Among 11 crystals that contain zinc, one with an elastic constant C13 of 56.0 GPa is sought. The tolerance is 2.0 GPa. Candidates are calculated one after the other with MACE-MPA-0 in MACE.

For each candidate, the volume per atom is known from previous calculations. The table collects these values.

```
candidate   structure  volume per atom (Å³)
ZnCr2Ni3       P4/mmm                11.497
ZnCdSn2Sb4        I-4                34.061
MgZn2Te3         P3m1                31.465
EuZnSe2          R-3m                24.035
Zn2SeS           P3m1                22.007
ZnSnSeS           R3m                28.454
Zn4CdO5           R3m                13.246
Zn4CdSeS4         R3m                22.061
ZnGeO3            R-3                10.335
Zn4CdS5         I-4m2                21.302
ZnGeSn2O6          R3                12.558
```

The candidates are crystals that contain zinc. For such crystals that contain zinc, earlier results link a larger volume per atom with a lower elastic constant C13 in most cases. The choice relies on this link.

First candidate: MgZn2Te3. The calculation gives 25.7 GPa. This lies below the target. The search moves to a smaller volume per atom. The candidate is EuZnSe2 (24.035 Å³), and it gives 39.4 GPa. Linear estimate: the target lies at a volume per atom of about 15.032 Å³. Among those left, Zn4CdO5 is closest, with 13.246 Å³. It gives 80.6 GPa. A linear estimate from the last two results points to a volume per atom near 19.688 Å³. The closest candidate left is Zn4CdS5, with 21.302 Å³. Its result is 56.4 GPa. That is the crystal looked for. No further candidates are needed.